Selection of a candidate from crystals that contain carbon on the basis of density

Which of 9 crystals that contain carbon has a density of 7.5 g/cm³ within 0.4 g/cm³? To answer this, candidates were calculated one after another using BLYP as implemented in GPAW.

The table below lists the candidates together with their mean atomic mass, which is known in advance.

| candidate | structure | mean atomic mass (u) |
|---|---|---|
| HfC | rock salt | 95 |
| TiC | rock salt | 30 |
| TiC | WC type | 30 |
| SiC | zinc blende | 20 |
| ZrC | zinc blende | 52 |
| TaC | rock salt | 96 |
| WC | WC type | 98 |
| NbC | rock salt | 52 |
| SiC | P6_3mc | 20 |

Among crystals that contain carbon, a higher mean atomic mass has in earlier results mostly gone with a higher density. The selection of candidates was guided accordingly. The first calculation, for TiC (WC type), yields a density of 4.4 g/cm³. Since the result is too low, a candidate with a higher mean atomic mass was selected, namely NbC (52 u), which gives 7.5 g/cm³. The search thus ends with this crystal, whose value agrees with the target of 7.5 g/cm³ within the tolerance.